A screen of crystals that contain gallium for a chosen minimum direct gap

Among 9 crystals that contain gallium, we searched for one with a minimum direct gap of 4.410 eV, within 0.100 eV, calculating the minimum direct gap with HSE06 in VASP 6.6.1 for one candidate at a time. All calculations used structures previously relaxed with PBE.

The table below gives the known mean atomic mass of each candidate.

```
candidate      structure  mean atomic mass (u)
Ga3AlN4             P3m1                 36.52
Al2GaInN4           P3m1                 36.82
Sc2AlGaIn2N6          Cm                 41.69
LaGa2BO6             R32                 38.52
GaAgSeS       I2_12_12_1                 72.16
Ga2Cu2Se3S            C2                 66.94
Ga4Sb3As           P-4m2                 89.89
ScGaN2            Pna2_1                 35.67
Ga3SbAsP            P3m1                 72.80
```

Previous results on crystals that contain gallium showed the mean atomic mass and the minimum direct gap mostly moving in opposite directions, those with a higher mean atomic mass having a smaller minimum direct gap. This guided the search.

The calculation for LaGa2BO6, the first candidate, yielded 3.063 eV. The result fell short of the target, so a candidate with a lower mean atomic mass was calculated next. For ScGaN2, with 35.67 u, the result was 4.471 eV. The search among crystals ended here, as this candidate matched the target within the tolerance.